**Picking a crystal from crystals that contain fluorine by its shear modulus**

Among 12 crystals that contain fluorine, we look for one with a shear modulus of 34.99 GPa, to within 0.80 GPa. Calculations use r2SCAN in VASP, one candidate per run. The table below lists the mean nearest-neighbour distance for each candidate, taken from earlier calculations.

| candidate | structure | mean nearest-neighbour distance (Å) |
|---|---|---|
| Rb2KScF6 | Fm-3m | 2.30 |
| KF | rock salt | 2.66 |
| MgAgF3 | cubic perovskite | 2.11 |
| BaTiF6 | R-3m | 1.99 |
| CsCaF3 | cubic perovskite | 2.45 |
| CsGeI2F | P4/mmm | 2.87 |
| Cs2MnF6 | Fm-3m | 2.12 |
| InF3 | R-3c | 2.08 |
| KCaF3 | cubic perovskite | 2.39 |
| FeF2 | rutile | 1.98 |
| FeF2 | P4_2/mnm | 1.98 |
| K3TeF | Pm-3m | 2.85 |

The choice is guided by earlier results for crystals that contain fluorine, where a larger mean nearest-neighbour distance mostly went along with a lower shear modulus.

Candidate one: Rb2KScF6. Result: 16.73 GPa. The result is below the target, which points to a crystal with a smaller mean nearest-neighbour distance. For FeF2 (P4_2/mnm), with a mean nearest-neighbour distance of 1.98 Å, the value obtained is 34.87 GPa. The result is close enough to 34.99 GPa, so we have found the crystal we were after.